Search over biaxial strain in the (001) plane for a target in-plane stress of Li9BiSb2 (Immm)

Which biaxial strain in the (001) plane gives Li9BiSb2 (Immm) an in-plane stress of -0.71 GPa within 0.10 GPa? Calculations with r2SCAN in the unnamed code answer this. Runs are restricted to -1.5, -0.75, +0.75 and +1.5 %, with no intermediate settings possible.

At +0.75 %, the first calculation yields 0.65 GPa. The value so far is too high. Since more stretching needs more tensile stress, the next run uses -0.75 %, which gives -0.70 GPa. This is within the tolerance, so the search ends after two runs.